This section seeks the biaxial strain in the (10-10) plane that brings the volume per atom of GaInBiSb (R3m) to 33.062 Å³, within 0.100 Å³. The calculations are done with PET-MAD-S 1.6 in UPET. Within this work, runs are possible at -1.5, 0, +1.5 and +3 % and at no other settings.

The first run, at 0 %, gives 33.680 Å³.

It is known that stretching a crystal usually gives it more volume. With the present value too high, the next run therefore uses -1.5 %, which yields 33.020 Å³.

The tolerance is satisfied at this point, which concludes the search.

Exactly 33.062 Å³ would follow, by interpolation between the runs, at about -1.40 %.